## Finding the biaxial strain in the (11-20) plane at which MgZnO2 (P3m1) reaches a target volume per atom

Here the biaxial strain in the (11-20) plane is varied until the volume per atom of MgZnO2 (P3m1) comes to 11.832 Å³, allowing 0.010 Å³ either way. Each run is a PBEsol+D3 calculation in SIESTA. Only the following settings can be run: -1.5, -0.75, 0, +0.75 and +1.5 %.

The first run, at -0.75 %, gives 11.696 Å³. The value so far is too low. Since stretching a crystal usually gives it more volume, the next setting to try is 0 %, which gives 11.775 Å³.

A straight line through the last two runs reaches the target at about +0.54 %. The nearest available setting is +0.75 %, which gives 11.839 Å³. This result is close enough to 11.832 Å³, and the search ends after three runs.